The search covers 15 crystals that contain tin and stops at one whose mean nearest-neighbour distance is 1.985 Å, within 0.040 Å. Calculations use PBE in VASP, one candidate per run. The known mean atomic mass of the candidates is as follows.

| candidate | structure | mean atomic mass (u) |
|---|---|---|
| Fe3SiSn | R3m | 63 |
| SrSnSe2 | P4/mmm | 91 |
| MgSn2PbO6 | R3 | 56 |
| CdSnN2 | R3m | 65 |
| Ni4CuAuSn2 | R-3m | 92 |
| Sc2Co2SiSn | Fmm2 | 59 |
| SnC3 | P-4m2 | 39 |
| AgSn2SbO6 | R3 | 56 |
| Nb2NiSnO8 | C2/m | 41 |
| Sc2SnPbO6 | P4/mmm | 51 |
| Ir5Sn7 | I4mm | 149 |
| ZrNbSnS6 | P3m1 | 55 |
| ErAuSn | half-Heusler | 161 |
| ZnCuSn2O6 | Cm | 46 |
| Hf2Sn3O10 | R-3m | 58 |

In crystals that contain tin, the mean nearest-neighbour distance is mostly larger when the mean atomic mass is higher, as earlier results show. The search uses this trend to pick candidates.

For Sc2Co2SiSn, the first candidate, the result is 2.549 Å. The result lies above the target. Next is SnC3, whose mean atomic mass of 39 u is lower, and the calculation gives 1.811 Å. Drawing a straight line through the last two results places the target near a mean atomic mass of 44 u. Next is ZnCuSn2O6 (46 u), which gives 2.000 Å. That is within the tolerance, which ends the search with this crystal.